Using r2SCAN in the unnamed code, I look for the biaxial strain in the plane normal to [111] at which BN (zinc blende) reaches an energy above the undeformed crystal of 6 meV/atom, within 1 meV/atom. The settings I can compute are limited to +0.42, +0.83, +1.25, +1.67, +2.08 and +2.5 %.

Starting at +0.83 %, I get 3 meV/atom. The value so far is too low. Since the energy rises as the crystal is deformed further, I moved to +1.25 %, which gives 6 meV/atom. The value is close enough to 6 meV/atom, so I end the search after two runs.